### Selecting a crystal by maximum zone-centre phonon frequency without LO shift from a set of crystals that contain silver

Consider 15 crystals that contain silver. Using MACE-MPA-0 in MACE 0.3.16, we calculate the maximum zone-centre phonon frequency without LO shift candidate by candidate until one reaches 278 cm⁻¹ within 10 cm⁻¹. Each candidate is listed below together with its mean atomic mass, which is known beforehand.

| candidate | mean atomic mass (u) |
|---|---|
| Ag2Au4Pd3Sb3 (P3m1) | 140.68 |
| La2Al4Ni3Ag3 (Amm2) | 73.79 |
| LiGa2Ag (Heusler) | 63.56 |
| LiTa2AgS6 (Cmmm) | 66.91 |
| Al2CuAg (P4/mmm) | 56.34 |
| Co5CuAg6 (P3m1) | 83.79 |
| Cu2AgPt (P2) | 107.51 |
| In3Ag3SnSb (Pmm2) | 113.57 |
| Ag3Pt3Si2 (Pmmm) | 120.63 |
| AgH (wurtzite) | 54.44 |
| AlCoAg2 (Heusler) | 75.41 |
| AgPt2IrMo4 (Pmm2) | 134.26 |
| Ag2PbO2 (I4_1/amd) | 90.99 |
| InCuAgPd3 (P3m1) | 100.92 |
| In3Ni4Ag3 (P2/m) | 90.28 |

For crystals that contain silver, earlier results indicate that mean atomic mass and maximum zone-centre phonon frequency without LO shift mostly run against each other. A higher mean atomic mass tends to mean a smaller value of maximum zone-centre phonon frequency without LO shift, and we let this steer the search. We start with InCuAgPd3, for which the calculation gives 181 cm⁻¹. This is too low, so we turn to a crystal with a lower mean atomic mass: In3Ni4Ag3, whose mean atomic mass is 90.28 u. It gives 208 cm⁻¹. From a linear estimate through the last two results, the target should lie at a mean atomic mass near 62.69 u. Of the candidates still open, LiGa2Ag at 63.56 u is nearest. It gives 279 cm⁻¹. This crystal is therefore the one we were looking for.